The task is to find, among 11 crystals that contain niobium, one with a Young's modulus within 9 GPa of 178 GPa. Each candidate requires a separate PET-OMAD-S calculation in UPET 0.3.1.

The formation energy of each candidate is known from earlier calculations and is listed below.

<table>
<tr><th>candidate</th><th>structure</th><th>formation energy (eV/atom)</th></tr>
<tr><td>HfNbSi4</td><td>Amm2</td><td>-0.60</td></tr>
<tr><td>TaNbN2</td><td>C2</td><td>-1.29</td></tr>
<tr><td>TiNb2CN2</td><td>P3m1</td><td>-1.22</td></tr>
<tr><td>Ti2NbMoSi4</td><td>Pmm2</td><td>-0.49</td></tr>
<tr><td>Ti2NbVPdSi3</td><td>Pmmm</td><td>-0.55</td></tr>
<tr><td>Ta2Nb4AsP5</td><td>Imm2</td><td>-1.01</td></tr>
<tr><td>Hf2NbMoN4</td><td>P-6m2</td><td>-1.35</td></tr>
<tr><td>NbSiGeC</td><td>P3m1</td><td>0.14</td></tr>
<tr><td>Zr2TiNbSi8</td><td>Amm2</td><td>-0.68</td></tr>
<tr><td>NbAg3Se4</td><td>Imm2</td><td>-0.23</td></tr>
<tr><td>Nb2W2Si3Ge</td><td>Pmm2</td><td>-0.24</td></tr>
</table>

Rule from earlier results, limited to crystals that contain niobium: a higher formation energy mostly goes with a lower Young's modulus. This rule guides the choice.

Calculation begins with Zr2TiNbSi8, which gives 228 GPa. The value is above the target, which calls for a higher formation energy. Ti2NbMoSi4, at -0.49 eV/atom, gives 179 GPa. The tolerance is met, and this crystal is the one looked for. The search took two runs.